The formation energy should be -0.93 eV/atom, within 0.06 eV/atom. Candidates: 13 crystals that contain cadmium, calculated in turn with PBE in Quantum ESPRESSO 7.5.

The candidates and their volumes per atom, as found in earlier calculations, are as follows.

```
candidate            volume per atom (Å³)
In2Cd2O5 (P6_3/mmc)                15.195
SrCdO2 (P4/mmm)                    15.591
CdPb3F8 (Pm-3m)                    16.785
MgZnCdS3 (P3m1)                    23.064
ZnCdHgS3 (P3m1)                    24.317
ZnCdSe2 (P3m1)                     26.585
BaCaCd2O4 (P4/mmm)                 16.615
Cd2SeS (P3m1)                      27.980
CdHgSeS (R3m)                      28.373
CdFe4GeO8 (F-43m)                  11.567
Cd4Hg2Te5S (P3m1)                  34.881
Cs2CdHgH6 (Fm-3m)                  16.238
ZnIn4CdO8 (F-43m)                  13.788
```

Earlier results for crystals that contain cadmium show that those with a larger volume per atom mostly have a higher formation energy. This guides the choice of the next candidate.

ZnCdHgS3 is calculated first and gives -0.52 eV/atom. To bring the value down, CdPb3F8 is chosen for its smaller volume per atom (16.785 Å³). Result: -2.32 eV/atom. Drawing a straight line through the last two results gives about 22.601 Å³ for the volume per atom. Of those left, MgZnCdS3 (23.064 Å³) is nearest: -0.94 eV/atom. This crystal matches the target within the tolerance, which ends the search after three runs.